# Dependence of the mean nearest-neighbour distance of NbMn (R-3m) on shear strain between [1-100] and [0001]

The shear strain between [1-100] and [0001] required for the mean nearest-neighbour distance of NbMn (R-3m) to reach 2.551 Å, within a tolerance of 0.001 Å, is located by a series of PET-MAD-S 1.6 runs in UPET. Calculations were restricted to 0, +1.5, +3 and +4.5 %.

The first run, at 0 %, gives 2.570 Å. The value from the first run at an extreme setting was found to be too high, which left settings on one side only. +3 % was taken next and gave 2.552 Å. With this value, the target of 2.551 Å is reached within the tolerance after two runs, and the search was stopped.